## Finding the pressure that gives Al3AsP2 (P3m1) a wanted lattice parameter a

We want the lattice parameter a of Al3AsP2 (P3m1) to be 3.899 Å, within 0.003 Å, and vary the pressure to get there. The calculations use PBEsol in VASP. The available settings are 0, 1, 2 and 4 GPa. Runs at other values are not possible.

A first calculation at 0 GPa gives 3.917 Å. The value so far is too high. Since pressure usually shortens the lattice parameters, the next setting should lie on the side that corrects this, so the next run uses 2 GPa. It gives 3.887 Å. From the last two results, a straight line meets the target at roughly 1.2 GPa. The run at 1 GPa, the closest available, gives 3.901 Å. This is within the tolerance, so the search stops here.